At which biaxial strain in its plane does the density of states near the Fermi level of ReMoSe4 (single layer) equal 0.453 states/eV per atom, within 0.005 states/eV per atom? Calculations with PBEsol in GPAW with local orbitals settle it. Only -1.5, -0.75, 0, +0.75 and +1.5 % can be used. Other settings are not available for runs.

A first calculation at -0.75 % gives 0.409 states/eV per atom. The value is too low. With only one run, the right direction is unclear. The second run, at -1.5 %, gives 0.394 states/eV per atom. A linear estimate from the last two runs points to about +1.45 %. The closest setting that can be used is +1.5 %. The result there is 0.488 states/eV per atom. The target falls between the values at -0.75 % and +1.5 %. The next run goes in between, at +0.75 %. The result is 0.455 states/eV per atom. That is close enough to 0.453 states/eV per atom. No further runs are needed.